This brief seeks the strain along [0001] under uniaxial stress that brings the band gap of BaLiBi (P-62m) to 1.124 eV within 0.007 eV, using HSE06@PBE in GPAW. Structures come from an earlier relaxation with PBE. Calculations are restricted to -1, 0, +1 and +2 %, with no values in between.

Starting at −1 % gives 0.984 eV. The first run used a setting at one end of the available range, and its value was too low. Only settings on one side therefore remain, and the next is 0 %, which gives 1.037 eV.

A straight line through the last two runs reaches the target at about +1.6 %. The nearest available setting is +2 %, which gives 1.122 eV. This is within the tolerance, so the search ends.

The table below gives every run, in chronological order.

```
strain (%)  band gap (eV)
−1                  0.984
0                   1.037
2                   1.122
```